The aim is to find, among 11 films with (11-20) faces, one with a surface energy of 1.1 J/m² within 0.1 J/m². Candidates are calculated one by one using SevenNet-l3i5 in SevenNet.

For reference, the table below lists the mean nearest-neighbour distance of every candidate, taken from earlier calculations.

\begin{tabular}{lrrr}
\hline
candidate & crystal structure & film & mean nearest-neighbour distance (Å) \\
\hline
Cs2O(11-20) & R-3m & 10.7 Å & 2.6891 \\
Al5As3P2(11-20) & R3m & 4.0 Å & 2.3828 \\
MnZnS2(11-20) & P3m1 & 5.8 Å & 2.3225 \\
Pd2TeSe(11-20) & P-6m2 & 8.1 Å & 2.6035 \\
AlInTeC(11-20) & R3m & 7.2 Å & 2.2229 \\
Pb2SeS(11-20) & R-3m & 8.6 Å & 2.7892 \\
MoN(11-20) & WC type & 4.3 Å & 2.0791 \\
Li2ZnSi3(11-20) & P3m1 & 6.1 Å & 2.4856 \\
Ga2In3AsP4(11-20) & R3m & 4.1 Å & 2.4148 \\
MgZnO2(11-20) & R3m & 6.5 Å & 1.9258 \\
Al3Ni(11-20) & R-3m & 8.6 Å & 2.4837 \\
\hline
\end{tabular}

In earlier results for films with (11-20) faces, crystals whose mean nearest-neighbour distance is larger mostly have a surface energy that is lower. This trend steers the search. The first candidate is AlInTeC(11-20), with a calculated surface energy of 0.5 J/m². As the value falls short of the target, a crystal with a smaller mean nearest-neighbour distance is chosen next. This is MgZnO2(11-20), at 1.9258 Å, and the result is 1.1 J/m². The value is close enough to 1.1 J/m², so this is the crystal required.